At which strain along [001] under uniaxial stress does the volume per atom of InCuSe2 (I-42d) come to 24.69 Å³, within 0.01 Å³? This is answered with PBE+D3(BJ) in CP2K. Values can be obtained at -2, -1, 0, +1 and +2 %, but not in between.

A first run is made at 0 %. The result is 24.78 Å³. The next run uses -1 % and gives 24.73 Å³. This choice follows from the last result, which was too high, and from the fact that stretching a crystal usually gives it more volume. A straight line through the last two runs reaches the target at about -1.8 %. The nearest setting available is -2 %. It gives 24.68 Å³. With this, the target is reached. Three runs were needed in total.